Target Young's modulus within a group of crystals with the Heusler structure that contain tin

Target: a Young's modulus of 93.2 GPa, within 6.0 GPa. Candidates: 11 crystals with the Heusler structure that contain tin. Each is calculated in turn with PET-OMat-S in UPET.

The mean nearest-neighbour distance of each candidate is known from earlier calculations. The table lists them.

```
candidate  mean nearest-neighbour distance (Å)
MnNi2Sn                                  2.617
Li2AgSn                                  2.825
AlFe2Sn                                  2.596
InNi2Sn                                  2.736
Ni2AgSn                                  2.673
ZrFe2Sn                                  2.702
MnRh2Sn                                  2.725
Cu2AgSn                                  2.756
Li2MnSn                                  2.791
Mn2CrSn                                  2.627
FeOs2Sn                                  2.710
```

For crystals with the Heusler structure that contain tin, earlier results indicate that the Young's modulus is mostly lower where the mean nearest-neighbour distance is larger. The search uses this to decide which candidate to try.

FeOs2Sn is calculated first. It gives 207.2 GPa.

Too high, so the search moves to a larger mean nearest-neighbour distance. Li2AgSn has 2.825 Å and gives 46.8 GPa.

A straight line through the last two results puts the target at a mean nearest-neighbour distance of about 2.792 Å. Of the candidates left, Li2MnSn comes nearest, with 2.791 Å. It gives 50.1 GPa.

Below the target. A smaller mean nearest-neighbour distance is needed, so InNi2Sn comes next, with 2.736 Å. Its result is 68.1 GPa.

That is too low. So the next candidate has a smaller mean nearest-neighbour distance: MnRh2Sn, with 2.725 Å. It gives 94.9 GPa.

This is the one that was looked for, with the target of 93.2 GPa met.